The target is a minimum direct gap of 2.39 eV, within 0.09 eV, among 14 crystals that contain germanium. Each candidate is calculated in turn with LDA, using SIESTA 5.4.2. Relaxed structures served as input, obtained beforehand with PBEsol.

Below, the candidates appear with their mean atomic mass, which is known in advance.

| candidate | mean atomic mass (u) |
|---|---|
| Ti2Pt2SiGe (R3m) | 97.8 |
| ZrGeO4 (P-4m2) | 38.0 |
| Si2GeN4 (Pm) | 26.4 |
| SiGeSn2O8 (Cmm2) | 38.8 |
| Ge3Sn3N8 (P-6) | 49.0 |
| ZrSi2GeO8 (I-4) | 29.0 |
| HfSiGe2O8 (Pmmm) | 40.0 |
| Zr3GeO8 (R-3m) | 39.5 |
| ZnGeP2 (I-42d) | 50.0 |
| SiGe (wurtzite) | 50.4 |
| MgZnGe2O6 (R3) | 33.1 |
| Si2GeSnO8 (P2/m) | 31.3 |
| Ge2N2O (Cmc2_1) | 37.9 |
| Ge5SnN8 (Pm) | 42.4 |

Among crystals that contain germanium, a higher mean atomic mass has mostly gone with a smaller minimum direct gap in earlier results, and the search uses this to choose.

The search opens with Ge5SnN8, whose minimum direct gap comes out as 1.56 eV. Since the result falls short of the target, ZrSi2GeO8 follows, its mean atomic mass being lower at 29.0 u. The result is 2.26 eV. On a straight line through the previous two results, the target falls at a mean atomic mass of about 26.5 u. Next is Si2GeN4 (26.4 u), giving 3.92 eV. No match was found. Judging by the results gathered and the rule used to steer the search, the expected mean atomic mass lies between 26.4 u and 29.0 u, but none of the candidates not yet tried falls within it. Of the crystals computed, ZrSi2GeO8 came closest, at 2.26 eV.